In this search, the setting that changes is the share of Cs replaced by Rb, and the goal is a density of 4.53 g/cm³ for CsPbBr3 (cubic perovskite), within 0.02 g/cm³. All runs use r2SCAN in VASP. Only the following settings can be computed: 0, 25, 50, 75 and 100 %.

We begin at 75 %, which gives 4.35 g/cm³. This falls short of the target. One result alone cannot tell us the direction to go, so we try 50 % next and get 4.43 g/cm³. If the result changed in a straight line, the target would lie at about 19 %. The run at 25 %, the nearest available setting, gives 4.52 g/cm³. The value now falls within the accepted range around the target, so the search is complete after three runs.